## The strain along [100] under uniaxial stress at which Al5Ni (C2/m) reaches a target mean nearest-neighbour distance

Runs with EAM in LAMMPS are used to determine the strain along [100] under uniaxial stress at which Al5Ni (C2/m) has a mean nearest-neighbour distance of 2.6359 Å, within 0.0020 Å. Runs can be carried out at -4.5, -3, -1.5 and 0 %, and nowhere in between.

A first run at 0 % yields 2.6656 Å. At this stage the result is too high. It is known that stretching a crystal usually moves its atoms apart, so the search moved to -1.5 %, which gave 2.6543 Å. A straight line through the last two runs reaches the target at about -3.9 %. The nearest available setting is -4.5 %, which gives 2.6163 Å. The last two runs, joined by a straight line, reach the target at approximately -3.0 %. The next run is therefore at -3 %, which gives 2.6371 Å. This meets the target within the tolerance, so the search is complete after four runs.